Task: find the biaxial strain in the (10-10) plane at which the in-plane stress of Ga2AsN (P3m1) reaches 1.58 GPa, within 0.20 GPa. We answer this with PBE calculations in VASP. Pick the setting from this list: -1, -0.5, +0.5 and +1 %. Other values cannot be run.

The first run is at -0.5 %. It gives -0.83 GPa.

With +0.5 % we get 0.82 GPa. We chose this setting because the last value was too low and more stretching needs more tensile stress.

A straight line through the last two runs reaches the target at about +0.96 %. The nearest available setting is +1 %. It gives 1.63 GPa.

We are close enough to 1.58 GPa now, so we stop. In total we made three runs.